The exercise asked at which share of In replaced by Al the lattice parameter a of GaIn5Se6 (single layer) reached 3.9838 Å, within 0.0100 Å. Calculations with PET-MAD-S 1.6 in UPET 0.3.1 were used to answer it. Only 0, 40, 60, 80 and 100 % were open to calculation, so the answer had to be chosen from among these values.

The search started with a run at 40 %, which gave 3.8831 Å. As the first value was too low and its trend unknown, a second run was made at 60 %, which gave 3.8408 Å.

The direction had been wrong. A run at 0 %, on the other side, gave 3.9830 Å. The value was within the tolerance of the target, which ended the search.